Finding the biaxial strain in the (0001) plane at which TiSiC2 (R3m) reaches a target volume per atom

To find the biaxial strain in the (0001) plane that brings the volume per atom of TiSiC2 (R3m) to 11.350 Å³ (tolerance 0.030 Å³), we ran a series of r2SCAN calculations in the unnamed plane-wave code. Only the settings -2, -1, 0, +1 and +2 % are accessible in the present set of runs.

At 0 %, the initial calculation yields 11.711 Å³.

At this stage the result was too high. It is known that stretching a crystal usually gives it more volume, so -1 % was chosen next, giving 11.537 Å³.

At -2 %, the setting closest to the linear estimate of -2.1 %, the result is 11.361 Å³.

The result agrees with the target of 11.350 Å³ within the tolerance, so the search stopped here.